## Solution sheet: surface energy of films that contain cadmium

The candidates are 10 films that contain cadmium. The goal is a surface energy of 0.14 J/m², within 0.01 J/m². We calculate the surface energy of one candidate after another, with PBE in the unnamed plane-wave code.

We already have the mean nearest-neighbour distance of each candidate from earlier calculations. They are listed below.

| candidate | crystal structure | film | mean nearest-neighbour distance (Å) |
|---|---|---|---|
| Cd4SeS3(11-20) | P3m1 | 4.2 Å | 2.494 |
| Cd5SeS4(11-20) | R3m | 4.2 Å | 2.491 |
| Cd3Hg2Se2S3(11-20) | R3m | 6.4 Å | 2.544 |
| MgZn2CdO4(010) | Amm2 | 4.0 Å | 1.959 |
| Cd2HgTe2Se(010) | Imm2 | 4.6 Å | 2.710 |
| ZnCdTeSe(11-20) | R3m | 15.3 Å | 2.556 |
| CdPbTeS(11-20) | R3m | 6.4 Å | 2.693 |
| MgCdTe2(11-20) | R3m | 11.6 Å | 2.793 |
| Zn3Cd3TeSe3S2(10-10) | P31m | 6.3 Å | 2.424 |
| ZnCd3Te2Se2(11-20) | P3m1 | 8.9 Å | 2.628 |

Among films that contain cadmium, earlier results link mean nearest-neighbour distance and surface energy. A larger mean nearest-neighbour distance mostly means a lower surface energy. We pick candidates on that basis. Start with MgZn2CdO4(010). The result is 2.38 J/m². Above the target. The next candidate, Cd2HgTe2Se(010), has a larger mean nearest-neighbour distance of 2.710 Å. It gives 0.13 J/m². This crystal matches the target. The search ends.